For MgZnO2 (P4/mmm), we search for the biaxial strain in the (100) plane that gives a minimum direct gap of 2.68 eV, within 0.01 eV, using PBE as implemented in FLEUR. We compute this quantity only at -2.25, -1.5, -0.75 and 0 %.

The search begins at 0 %, which yields 2.62 eV.

The search starts at one end of the range, where the value turns out too low. The remaining settings all lie on one side, and the run with -1.5 % returns 2.68 eV. This run satisfies the tolerance and completes the search.